Using PBE in GPAW, we search for the biaxial strain in the (001) plane that brings the volume per atom of ZrHfTi2O8 (I-4) to 10.771 Å³, accepting any result within 0.030 Å³. Only the settings -2.4, -1.2, 0, +1.2 and +2.4 % are available for runs.

The first run, at 0 %, gives 10.911 Å³.

Our current value was too high. Physics helps here: stretching a crystal usually gives it more volume. That fixes the side of the next setting, -2.4 %, and the run there gave 10.601 Å³.

Drawing a straight line through the last two results puts the target at roughly -1.1 %. The next run was therefore at -1.2 %, the nearest available setting, and gives 10.753 Å³.

The value is within the tolerance, and we stopped the search at this point, after three runs in total.